# Which of the crystals of four elements has the wanted elastic constant C13

Here the target is an elastic constant C13 of 100.51 GPa, within 3.00 GPa. There are 13 crystals of four elements to choose from. We work through them one at a time with r2SCAN in VASP. From earlier calculations we have the volume per atom of all candidates. The table lists them.

| candidate | volume per atom (Å³) |
|---|---|
| Be2SiGeP4 (I-4) | 17.060 |
| MgHgPb2As4 (I-4) | 29.661 |
| AlBPN (P3m1) | 11.450 |
| YScInN3 (P3m1) | 12.909 |
| Al2GaInN4 (P-4m2) | 11.832 |
| AlCd2AgS4 (I-42m) | 23.264 |
| MgCd2Te2Se (P3m1) | 32.405 |
| CsKCdSe2 (P-4m2) | 35.554 |
| GaWBiO6 (P312) | 12.758 |
| KSn2AsBr2 (P-6m2) | 31.179 |
| YSc2GaN4 (R-3m) | 11.723 |
| AlCdSbSe (R3m) | 29.054 |
| In2CuBiSe2 (I-4m2) | 28.863 |

Earlier results for crystals of four elements show a pattern. Those with a larger volume per atom mostly have a lower elastic constant C13. This guides our choice.

We begin with AlCd2AgS4. It gives 57.50 GPa. The result is below the target. We move to GaWBiO6, with a smaller volume per atom of 12.758 Å³. Its result is 101.71 GPa. This is the crystal we were looking for.